# Finding a target degree of spin polarisation near the Fermi level in crystals that contain chlorine

Goal: among 9 crystals that contain chlorine, find one whose degree of spin polarisation near the Fermi level is 80 % within 4 %. Calculations use PBEsol in Quantum ESPRESSO, one crystal at a time. We already have the volume per atom of every candidate from earlier calculations. The table shows them.

| candidate | volume per atom (Å³) |
|---|---|
| Mn2PCl (R-3m) | 15.6 |
| K2MoCl6 (Fm-3m) | 25.6 |
| Mn3NCl3 (Pm-3m) | 16.0 |
| FeCuCl4 (Cmmm) | 20.0 |
| CoCl3 (ReO3 type) | 23.6 |
| CsCuCl3 (P6_3/mmc) | 25.1 |
| Cs2MnTlCl6 (Fm-3m) | 29.4 |
| Ni2PCl (P3m1) | 14.7 |
| VCl2 (fluorite) | 18.9 |

In crystals that contain chlorine, a higher degree of spin polarisation near the Fermi level mostly goes with a larger volume per atom, according to earlier results. This guides the search.

The search begins with K2MoCl6. The result is 100 %. Since the result is too high, the next candidate has a smaller volume per atom: CoCl3, at 23.6 Å³, giving 78 %. That matches 80 %. The search ends after two runs.